At which pressure does the lattice parameter c of KLaZr2O6 (Pmm2) reach 4.1316 Å, within 0.0050 Å? Calculations with PBE in CP2K answer this. Only the values 0, 2, 4, 6 and 8 GPa can be sampled in the calculations.

The first run, at 2 GPa, gives 4.1571 Å. The value is too high at this point. We moved to 6 GPa, since pressure usually shortens the lattice parameters. The new value is 4.1068 Å. A straight line through the last two runs reaches the target at about 4.0 GPa. The nearest available setting is 4 GPa, which gives 4.1295 Å. This value is close enough to the target. The search is complete after three runs.